We are given 10 crystals that contain magnesium and need one with a minimum direct gap of 1.46 eV, to within 0.10 eV. Candidates are calculated one by one using RPBE+D3 in GPAW 26.7.0. The crystal structures used here had previously been relaxed with PBE.

The candidates, with their known mean atomic mass, are:

| candidate | structure | mean atomic mass (u) |
|---|---|---|
| MgZnAl4O8 | F-43m | 23.3 |
| MgZnSeS | P3m1 | 50.2 |
| MgCdSe2 | P6_3mc | 73.7 |
| MgZnSe2 | P3m1 | 61.9 |
| MgS | wurtzite | 28.2 |
| Mg2CdAsP | P3m1 | 53.4 |
| MgZnSe2 | P6_3mc | 61.9 |
| Mg2Al2O5 | P-1 | 20.3 |
| MgHgSe2 | P6_3mc | 95.7 |
| MgZnCdTe3 | P3m1 | 97.5 |

Here we rely on earlier results for crystals that contain magnesium, in which a higher mean atomic mass mostly goes together with a smaller minimum direct gap.

1. We begin with MgZnSe2 (P3m1) and obtain 1.72 eV.
2. Too high, then. Next is MgCdSe2, whose mean atomic mass of 73.7 u is higher, and it yields 1.46 eV.

This is the crystal we were looking for, so the search ends.